**Matching a required band gap within a set of crystals that contain boron**

This search looked for a crystal among 9 crystals that contain boron whose band gap was 2.214 eV to within 0.200 eV. Each candidate was calculated separately with G0W0@PBE in VASP 6.6.1. Before these calculations, the structures had been relaxed with PBE. The table below gives the known mean atomic mass of each candidate.

```
candidate        mean atomic mass (u)
Ga2InBN4 (Pm)                    40.1
Ga2BAsN4 (Pm)                    35.2
AlB2N3 (Cmc2_1)                  15.1
YAl4BN6 (P3m1)                   24.3
Ga3BAs4 (P-43m)                  65.0
BP (wurtzite)                    20.9
ScB5N6 (P3m1)                    15.3
AlB3P4 (P-43m)                   22.9
ScBO3 (R-3c)                     20.8
```

Earlier results for crystals that contain boron showed that those with a higher mean atomic mass mostly had a smaller band gap. This guided the choice of candidates. The first candidate was AlB2N3, with a band gap of 5.670 eV. To bring the value down toward the target, Ga2InBN4 was taken next for its higher mean atomic mass of 40.1 u. The result was 2.214 eV. This crystal was within the tolerance of the target, and the search ended after two runs.